Finding the share of Sr replaced by Ca at which Sr6GeSnO2 (P4/mmm) has a given longitudinal speed of sound

We want the longitudinal speed of sound of Sr6GeSnO2 (P4/mmm) to be 4.095 km/s, within 0.060 km/s. The question is which share of Sr replaced by Ca gives this. Calculations with SevenNet-0 in SevenNet answer it. A calculation is possible at 16.7, 66.7, 83.3 and 100 %, but at no other setting.

The first run is at 66.7 %. It gives 4.746 km/s.

Too high. With one point we cannot tell which way to move. So we try 83.3 %. The result is 5.014 km/s.

Draw a straight line through the last two results. It meets the target near 26 %. We run at 16.7 %, the closest setting. The result is 4.083 km/s.

This value is close enough to the target of 4.095 km/s. The search stops here.